Which of these 11 crystals that contain antimony has a maximum zone-centre phonon frequency without LO shift of 299 cm⁻¹, within 20 cm⁻¹? We find out by calculating maximum zone-centre phonon frequency without LO shift for one candidate after another with PET-OMat-S in UPET. The table below collects the mean nearest-neighbour distance of the candidates, as found in earlier calculations.

\begin{tabular}{lr}
\hline
candidate & mean nearest-neighbour distance (Å) \\
\hline
CaSn2Sb2 (P-3m1) & 3.14 \\
AlIn4Sb2N3 (R3m) & 2.37 \\
PbSb (P4/mmm) & 3.15 \\
Hf2AgSb3 (P-4m2) & 2.93 \\
GaSbAsN (I2\_12\_12\_1) & 2.22 \\
Ge2Sb2Te4Se (Cm) & 2.79 \\
AlIn2Sb2As (P3m1) & 2.67 \\
LiSb2 (Cmcm) & 3.02 \\
Sn6SbAs3 (R-3m) & 2.96 \\
CdGeSbN (P3m1) & 2.18 \\
YSb (rock salt) & 3.10 \\
\hline
\end{tabular}

So to pick the next candidate, we lean on what earlier results show for crystals that contain antimony: those with a larger mean nearest-neighbour distance mostly have a lower maximum zone-centre phonon frequency without LO shift.

We start with Sn6SbAs3, and its maximum zone-centre phonon frequency without LO shift comes out at 118 cm⁻¹. Too low. Next is AlIn2Sb2As, whose mean nearest-neighbour distance is smaller at 2.67 Å, and it gives 300 cm⁻¹. That's within the tolerance of the target, so we have found our crystal.